We look for the biaxial strain in the (0001) plane at which SnS2 (CdI2 type) has an electronic permittivity of 7.88. A result within 0.02 of this counts as a match. All runs use PBE+D3(BJ) in VASP 6.6.1. Before we look for an answer, keep in mind that calculations can only be run at a fixed set of settings, namely -1.6, -0.8, 0, +0.8 and +1.6 %.

We begin at 0 %. This first run gives 8.06.

The value is above the target. With only one result, we do not yet know which direction lowers it, so we try -0.8 % next and get 7.95.

A straight line through the last two runs reaches the target at about -1.31 %. The nearest setting available is -1.6 %, and it gives 7.88.

This is close enough to the target of 7.88, so the search ends after three runs.